**Searching among crystals of two elements for a wanted maximum zone-centre phonon frequency without LO shift**

Among 16 crystals of two elements, we look for one with a maximum zone-centre phonon frequency without LO shift of 219.0 cm⁻¹, to within 20.0 cm⁻¹. Calculations use PBE in SIESTA, one candidate per run. Below, each candidate appears with its mean atomic mass, which is already known.

| candidate | structure | mean atomic mass (u) |
|---|---|---|
| Mg2Bi | antifluorite | 86 |
| Ni3S2 | R32 | 48 |
| TiRh3 | Cu3Au type | 89 |
| Au2Bi | cubic Laves | 201 |
| BP | zinc blende | 21 |
| CdS | wurtzite | 72 |
| SrS | rock salt | 60 |
| InBi | zinc blende | 162 |
| ZnPd | P4/mmm | 86 |
| Hf2Cu | I4/mmm | 140 |
| SnO2 | I4_1/amd | 50 |
| YPt3 | Cu3Au type | 169 |
| MnSe | rock salt | 67 |
| Nb3Si | Cu3Au type | 77 |
| AlP | NiAs type | 29 |
| InP | wurtzite | 73 |

Among crystals of two elements, a higher mean atomic mass has mostly gone with a lower maximum zone-centre phonon frequency without LO shift in earlier results, and this guides which candidate we try.

For Nb3Si, the first crystal calculated, the maximum zone-centre phonon frequency without LO shift is 267.6 cm⁻¹.

The last value is too high. A higher mean atomic mass points to TiRh3, at 89 u, which gives 216.8 cm⁻¹.

This crystal meets the target, and the search ends after two runs.